Which of these 12 films that contain magnesium has an ionisation energy of 5.656 eV, to within 0.050 eV? We find out by calculating candidates one after another with r2SCAN in VASP 6.6.1. Here is the band gap of each candidate, taken from earlier calculations:

```
candidate	crystal structure	film	band gap (eV)
Mg5Te3Se2(100)	C2/m	13.7 Å	1.756
MgScGa(110)	half-Heusler	9.0 Å	0.280
LiMgAs(110)	half-Heusler	8.8 Å	2.022
MgSiAs2(110)	I-42d	10.5 Å	1.165
Mg3Zn2CdTe6(10-10)	P31m	20.1 Å	2.218
MgZn2Te3(11-20)	P3m1	6.5 Å	2.174
MgBeSe2(11-20)	P3m1	9.7 Å	3.609
MgZnO2(11-20)	R3m	9.7 Å	2.395
MgF2(101)	rutile	10.3 Å	7.054
MgPb2Te2Se(110)	I4mm	6.3 Å	1.000
Mg2SeS(110)	P4/mmm	10.6 Å	3.082
MgGa2SiN4(100)	I-42m	9.1 Å	0.361
```

Earlier work on films that contain magnesium gives a useful rule of thumb: larger band gap, mostly higher ionisation energy. That is what steers the next pick.

1. For the first candidate, MgSiAs2(110), the ionisation energy is 5.400 eV.
2. The result is below target, so a larger band gap is called for. Mg5Te3Se2(100) has 1.756 eV and comes out at 5.423 eV.
3. Too low. Next is LiMgAs(110), whose band gap is larger at 2.022 eV, and it gives 4.742 eV.
4. Against the rule of thumb, LiMgAs(110) ends up further from the target. Band gap is only part of the picture, so the search goes on. Since the value is too low, we try MgBeSe2(11-20), which has a larger band gap of 3.609 eV. Result: 6.062 eV.
5. The straight line through the two most recent results hits the target at about 3.121 eV in band gap. Nearest remaining is Mg2SeS(110), at 3.082 eV, giving 5.749 eV.
6. From the last two runs, a linear estimate suggests a band gap near 2.925 eV. MgZnO2(11-20) is closest among the rest at 2.395 eV, and it comes out at 5.679 eV.

This is the crystal we were looking for, so the search stops after six runs.